The task is to find, among 15 crystals of the CsCl type, the one with a volume per atom of 16.0 Å³ within 0.8 Å³. Calculations with PBEsol+D3(BJ) in GPAW treat the candidates one by one. For every candidate, the mean atomic mass is already known and appears in the table.

```
candidate  mean atomic mass (u)
TaRu                     141.01
CsI                      129.91
InRh                     108.86
TlI                      165.64
YCu                       76.23
TiNi                      53.28
AlNi                      42.84
RuSi                      64.58
TiPd                      77.14
AlRu                      64.03
AlAu                     111.98
TlCl                     119.91
AlCu                      45.26
TiAl                      37.42
AlPt                     111.03
```

Earlier results for crystals of the CsCl type show that those with a higher mean atomic mass mostly have a larger volume per atom. This guides the choice of candidates. The first candidate is AlCu. Its volume per atom is 12.5 Å³. The value is too low, so AlRu, with a higher mean atomic mass of 64.03 u, comes next and gives 12.9 Å³. Too low. A candidate with a higher mean atomic mass follows, namely TiPd at 77.14 u, and yields 14.8 Å³. That is too low, so the next candidate has a higher mean atomic mass: InRh, with a mean atomic mass of 108.86 u. It gives 15.8 Å³. The search ends here, after four runs, with this crystal as the answer.